Mg2GeSnO6 (R3): finding the biaxial strain in the (0001) plane that gives a target density

At which biaxial strain in the (0001) plane does the density of Mg2GeSnO6 (R3) come to 5.04 g/cm³, within 0.01 g/cm³? This is determined here by calculations with MACE-MPA-0, carried out in MACE. Only the settings -0.5, 0, +0.5 and +1 % were available for the runs.

Starting from 0 %, the first result is 5.12 g/cm³. At this point the result is too high. It is known that stretching a crystal usually lowers its density. This points the search toward +0.5 %, where the value is 5.08 g/cm³. A straight line through the last two runs reaches the target at about +1.00 %. The nearest available setting is +1 %, which gives 5.05 g/cm³. Since this falls within the tolerance, the search is finished.